This entry records a search among 12 crystals that contain silver for a bulk modulus of 123.4 GPa, within 4.0 GPa. I run MACE-MPA-0 in MACE for one candidate at a time. I list the formation energy of each candidate here, as known from earlier calculations.

```
candidate      structure  formation energy (eV/atom)
CaLa2CdAg4        P4/mmm                       -0.30
Cd2Ag2AsPO8         Amm2                       -1.40
CoCuAg              P3m1                        0.30
CoAg3              P-6m2                        0.27
NaAgGeS3            P2_1                       -0.53
Rb2NaTi2AgO6          C2                       -2.33
Ag3Pd3Sn2          P-6m2                       -0.25
AlAg3         Cu3Au type                       -0.05
Na2LiAgO2           C2/c                       -1.11
Cu3AgRh2              Pm                        0.10
NaAg3Ge2S6            P1                       -0.38
CsRbAgAsCl6        F-43m                       -1.31
```

Among crystals that contain silver, a higher formation energy has mostly gone with a higher bulk modulus in earlier results, so I let that guide which candidate to try.

I start with AlAg3, which gives 82.0 GPa. That is too low, so I take a crystal with a higher formation energy: CoAg3, with 0.27 eV/atom. It gives 99.8 GPa. The result is too low. Next is CoCuAg, whose formation energy is higher at 0.30 eV/atom, and it gives 122.5 GPa. So this is the one, found after three runs.